The aim is to find which of 16 crystals that contain tantalum has a shear modulus of 209.9 GPa, within 6.0 GPa. The shear modulus is calculated with PET-OMat-S in UPET 0.3.1, one candidate at a time.

Previous calculations supply the volume per atom of all candidates, as shown in the table below.

| candidate | volume per atom (Å³) |
|---|---|
| Ta3VC4 (C2/m) | 10.77 |
| TaCu5 (C2/m) | 13.03 |
| RbTaBr3 (P6_3/mmc) | 31.60 |
| Ta3Fe (Fm-3m) | 16.16 |
| Ta2VMoSi8 (P4/mmm) | 13.99 |
| LaZrTaO6 (P312) | 14.66 |
| Ta2VO6 (P-42_1m) | 12.10 |
| TaNb2VN4 (Pmm2) | 10.49 |
| TiTa3P4 (Pm-3m) | 16.03 |
| Ta2Nb2VC5 (Imm2) | 10.94 |
| Ta2SeSN2 (P4mm) | 13.55 |
| Sc3Ta3Cd2 (P-4m2) | 20.24 |
| TaW2Mo2 (C2/m) | 16.36 |
| ZrTa2N3 (P-6) | 12.09 |
| Hf2TaSi9C12 (P31m) | 11.74 |
| TiTaAlRu (P4mm) | 16.00 |

Among crystals that contain tantalum, a larger volume per atom has mostly gone together with a lower shear modulus in earlier results, and the search uses this as a guide.

The first calculation, for LaZrTaO6, yields a shear modulus of 53.7 GPa. Since the last result is too low, TaNb2VN4 is chosen next for its smaller volume per atom of 10.49 Å³. The calculation gives 212.9 GPa. Its result matches the target of 209.9 GPa within the tolerance, so the search stops after two runs with this crystal.